### Finding the share of Ni replaced by Pt that gives Ni2Pd (Immm) the wanted lattice parameter c

Here the target is a lattice parameter c of 7.908 Å for Ni2Pd (Immm), within 0.002 Å, and the quantity we vary is the share of Ni replaced by Pt. Calculations are done with EAM in LAMMPS. Keep in mind that calculations are available only at 0, 5.56, 10 and 25 %, so the answer has to be one of these settings.

Starting at 0 %, we find 7.883 Å. A value that is too low at an extreme setting leaves only one direction open. Accordingly, 5.56 % was examined next, and it gave 7.901 Å.

Not far enough yet. A run further along, at 10 %, yields 7.912 Å. The search ends without a match. The neighbouring settings 5.56 % and 10 % give results on either side of 7.908 Å, and both fall outside the tolerance. Of the two, 10 % comes closest, at 7.912 Å. Interpolating linearly between them puts the target at about 8.4 %.

The table below lists all runs described above, in the order in which they were made.

```
share replaced (%)  c (Å)
0                   7.883
5.56                7.901
10                  7.912
```